### Determination of the biaxial strain in the (0001) plane that yields a prescribed density in SiS2 (CdI2 type)

The biaxial strain in the (0001) plane at which the density of SiS2 (CdI2 type) reaches 2.79 g/cm³, within 0.01 g/cm³, is sought here by calculations with MACE-MPA-0+D3(BJ) in MACE. The settings considered here are restricted to -1.5, 0, +1.5 and +3 %.

At -1.5 %, a value of 2.88 g/cm³ is obtained. It is known that stretching a crystal usually lowers its density. With the current value too high, the calculation was therefore repeated at +1.5 %, which yielded 2.75 g/cm³. A linear estimate from the last two runs places the target near +0.6 %. The closest setting available is 0 %, and it yields 2.81 g/cm³. Between the neighbouring settings 0 % and +1.5 %, the computed values pass the target of 2.79 g/cm³, but neither is within the tolerance. The smallest deviation is found for 0 %, at 2.81 g/cm³. Interpolating linearly between the two gives an estimate of about +0.5 % for the target.